The aim was to find the biaxial strain in the (001) plane that brings the in-plane stress of YScSi2O7 (C2) to 1.4 GPa, within 0.3 GPa. The calculations used PET-OMat-S in UPET. Runs can be performed at -1.5, -0.75, +0.75 and +1.5 %, and at no other setting.

We started at +1.5 % and obtained 3.1 GPa.

So far the result is too high. It is known that more stretching needs more tensile stress. The search therefore moves to -0.75 %. There the value is -1.6 GPa.

A linear estimate from the last two runs places the target near +0.69 %. We used the nearest available setting, +0.75 %, and obtained 1.5 GPa.

This meets the tolerance. In total, the search required three runs.